Among 13 crystals that contain silicon, the search looks for a formation energy of -0.5583 eV/atom, allowing 0.0300 eV/atom. Each candidate is calculated separately with PET-OMat-S in UPET.

Previous calculations provide the following mean nearest-neighbour distance for the candidates.

| candidate | structure | mean nearest-neighbour distance (Å) |
|---|---|---|
| TiTaSi2 | Immm | 2.5867 |
| Ta3Si2Ge4 | C2 | 2.6349 |
| Hf2Si | I4/mcm | 2.7318 |
| Si5Sn2C3 | Cm | 2.0318 |
| SiGe3SnPbN8 | Pm | 1.8649 |
| Pd2Pt2SiGe | P-6m2 | 2.5745 |
| NiRuSi3 | I4mm | 2.3860 |
| SiGeSnN4 | Cm | 1.9443 |
| ZrSiGe | Fdd2 | 2.7033 |
| Pt4SiGe | P4/mmm | 2.4967 |
| Ni2PtIrSi2Ge2 | Pm | 2.3716 |
| NbV3Si3Ge | Pm | 2.5508 |
| Ta2SiC | R-3m | 2.3224 |

Previous results on crystals that contain silicon indicate that the formation energy is mostly lower when the mean nearest-neighbour distance is larger. This trend directs the search.

The calculation for SiGe3SnPbN8 comes first and yields 0.0779 eV/atom. This is too high, so the next candidate has a larger mean nearest-neighbour distance: NbV3Si3Ge, with 2.5508 Å. It gives -0.2730 eV/atom. The value is too high. The candidate Hf2Si has a larger mean nearest-neighbour distance, 2.7318 Å, and its result is -0.7353 eV/atom. By a linear estimate, the target corresponds to a mean nearest-neighbour distance of about 2.6625 Å. Among the remaining crystals, Ta3Si2Ge4 at 2.6349 Å is closest. It gives -0.2857 eV/atom. A straight line through the last two results puts the target at a mean nearest-neighbour distance of about 2.6937 Å. Of the remaining candidates, ZrSiGe comes nearest (2.7033 Å) and gives -0.5474 eV/atom. This crystal is the one sought, and the search stops after five runs.